Locating a crystal of specified density among crystals that contain aluminium

This entry seeks a crystal with a density of 6.068 g/cm³, within 0.200 g/cm³, among 12 crystals that contain aluminium. Each candidate is calculated in turn with PBEsol, using VASP 6.6.1. The known mean atomic masses of the candidates are as follows.

| candidate | mean atomic mass (u) |
|---|---|
| AlCo2Ag (P4/mmm) | 63 |
| AlAg (P2_13) | 67 |
| Al4AsP2N (R3m) | 32 |
| Al6Cu2Ru (Cmmm) | 43 |
| Al7SbAs5P (R3m) | 51 |
| MnAlBi2O6 (R3) | 60 |
| Al6WMo (C2/m) | 55 |
| NbAl2Co (I-4m2) | 51 |
| Al3Ga3AsP5 (Cm) | 43 |
| ZrVAl6 (P4/mmm) | 38 |
| Al3NiRhIr (P4mm) | 72 |
| Al4GaSb2As3 (R3m) | 65 |

Among crystals that contain aluminium, a higher mean atomic mass has mostly gone with a higher density in earlier results, and the choice is guided by this. The search begins with Al4AsP2N, which gives 2.929 g/cm³. The result falls short of the target. The next candidate is therefore Al7SbAs5P, whose mean atomic mass is higher at 51 u, and it yields 3.629 g/cm³. The value lies below the target, so AlCo2Ag, whose mean atomic mass of 63 u is higher, is calculated next, giving 8.368 g/cm³. Linear estimation from the last two results points to a mean atomic mass near 57 u. Al6WMo, whose mean atomic mass is 55 u, is the closest left, and it gives 6.154 g/cm³. That result is within the tolerance, and this crystal is therefore the one sought.